## The density of GaAgO2 (R-3m) as a function of biaxial strain in the (0001) plane

The task is to find the biaxial strain in the (0001) plane that brings the density of GaAgO2 (R-3m) to 6.857 g/cm³ within 0.010 g/cm³. To this end, calculations were performed with SevenNet-l3i5 in SevenNet 0.13.0. Only the settings 0, +0.75, +1.5 and +2.25 % are open to calculation in the present work.

The initial run was made at 0 % and produced 6.931 g/cm³. It is established that stretching a crystal usually lowers its density. Given that the value so far is too high, the next setting to examine is +0.75 %, and its result is 6.850 g/cm³. The search is therefore complete, having required two runs in total. Between the runs, an interpolation places the exact value of 6.857 g/cm³ at about +0.685 %.